We searched for the strain along [1-100] under uniaxial stress that brought the minimum direct gap of Al2O3 (R-3c) to 6.644 eV, within 0.020 eV, using EV93 calculations performed with VASP. All crystal structures had been relaxed with r2SCAN before these calculations. The grid of settings comprised -1.5, 0, +1.5 and +3 % only.

At +1.5 %, the initial calculation yielded 6.467 eV.

The value was too low. To establish which way to proceed, a second run was carried out at 0 %, with the result 6.635 eV.

The result met the target of 6.644 eV within the tolerance, so no further runs were made.